The question here is at which biaxial strain in the (100) plane the in-plane stress of NbAs (I4_1md) reaches 3.96 GPa, within 0.70 GPa, and we answer it with PBEsol calculations in Quantum ESPRESSO. The calculations can only be carried out at -3, -1.5, +1.5 and +3 %, so the answer has to come from among these settings.

Starting from -1.5 %, the result is -3.79 GPa. Our current value is too low. Physics points the way here: more stretching needs more tensile stress. Following that, we moved to +3 % and obtained 6.95 GPa. From a straight line through the previous two points, the target should lie at roughly +1.7 %. Running at the nearest setting, +1.5 %, gives 3.66 GPa. With that, the result sits within the tolerance of the target, and the search closes after three runs.

Taken together, the calculations above make up the following sequence of runs.

```
strain (%)	in-plane stress (GPa)
-1.5	-3.79
3	6.95
1.5	3.66
```